The question here is which of 12 crystals of two elements has a density of 3.31 g/cm³, within 0.30 g/cm³. The density is calculated for one candidate at a time with r2SCAN+D3(BJ) in GPAW 26.7.0.

For all candidates, the known mean atomic mass is given in the following table.

```
candidate	structure	mean atomic mass (u)
SiC	P6_3mc	20.05
AsS	wurtzite	53.49
ZnI2	P4_2/nmc	106.39
ZnO	rock salt	40.69
SnF4	I4/mmm	38.94
GaTe	P6_3/mmc	98.66
BaAu5	P6/mmm	187.03
HgO	P3_221	108.29
In2Se3	R-3m	93.31
HgS	P3_221	116.33
RbBr	rock salt	82.69
MgTe	zinc blende	75.95
```

Within crystals of two elements, earlier results show that the density is mostly higher where the mean atomic mass is higher. This tendency guides the selection. With SnF4 as the first candidate, the result is 5.06 g/cm³. With the value too high, SiC follows, having a lower mean atomic mass of 20.05 u. It gives 3.23 g/cm³. Here the tolerance is met, and this crystal is the one that was looked for.